The task is to find a biaxial strain in the (0001) plane for Al2CS (R3m). At that biaxial strain in the (0001) plane, the mean nearest-neighbour distance should be 2.0329 Å, within 0.0020 Å. Calculations with PBEsol in ABINIT 10.8.3 answer this. The settings at which a calculation may be performed are restricted to -3, -2, -1 and 0 %.

The first result is 2.0283 Å. It comes from the run at −1 %.

So far the result was too low. It is known that stretching a crystal usually moves its atoms apart. That pointed to 0 % as the next setting. The run gave 2.0362 Å.

Between −1 % and 0 % there is no other setting. The target, 2.0329 Å, falls between their results. Neither is close enough. The best result is 2.0362 Å, from 0 %. Interpolating linearly gives an estimate of about −0.4 %.